Calculations with r2SCAN+D3(BJ) in the unnamed plane-wave code were used to find the biaxial strain in the (100) plane that brings the in-plane stress of HfTeSe (C2/m) to -1.19 GPa within 0.20 GPa. Calculations are available only at -1.5, -0.75, +0.75 and +1.5 %.

The search starts at +1.5 %, with a result of 1.66 GPa. Because more stretching needs more tensile stress and the present value is too high, setting +0.75 % was taken next. It gave 0.85 GPa. The last step went in the right direction but not far enough, so the next run was made further on, at -1.5 %. It gives -1.76 GPa. The last two results, connected by a straight line, meet the target at about -1.01 %. At -0.75 %, the closest available setting, the result is -0.87 GPa. Between the adjacent settings -1.5 % and -0.75 % the result passes the target of -1.19 GPa, but at neither setting is it within the tolerance. The best available setting is -0.75 % (-0.87 GPa). Interpolating linearly gives approximately -1.02 %.